# A target band gap among crystals of four elements

The aim is to find, among 12 crystals of four elements, one whose band gap comes to 2.09 eV, within 0.10 eV. I ran PBE+D3(BJ) in VASP for one candidate at a time. I took the crystal structures as relaxed with r2SCAN and did not relax them again.

The mean atomic mass of each candidate was already known. I list it below.

| candidate | structure | mean atomic mass (u) |
|---|---|---|
| AlCu3Ag3Sn | Pm | 82.5 |
| InCu2Au2Sn | I4mm | 125.8 |
| AlIn2BP4 | Cm | 48.9 |
| Si3Ge2SnC2 | Cmm2 | 46.5 |
| Mg4ZnCdO6 | Pm | 30.9 |
| AlIn2BN4 | Cm | 40.4 |
| Zn4SiGe3N8 | P1 | 38.7 |
| Si3GeSnC3 | Cm | 39.0 |
| CdBiS2Br | C2/m | 93.1 |
| KSi2BO6 | P2_12_12_1 | 20.2 |
| AlGa2InSb4 | R3m | 96.0 |
| MgZnSiO4 | Imma | 26.0 |

Among crystals of four elements, the earlier calculations mostly pair a higher mean atomic mass with a smaller band gap. I applied this rule only to crystals of four elements when choosing the next candidate.

For the first candidate, Si3Ge2SnC2, I obtained 0.00 eV.

Too low. I picked KSi2BO6 next, with a lower mean atomic mass of 20.2 u, and obtained 5.57 eV.

The last two results place the target at a mean atomic mass of about 36.6 u on a straight line. Nearest among the remaining crystals is Zn4SiGe3N8 (38.7 u), which gave 2.06 eV.

That matches the target of 2.09 eV within the tolerance, which makes this crystal the one sought. The search took three runs.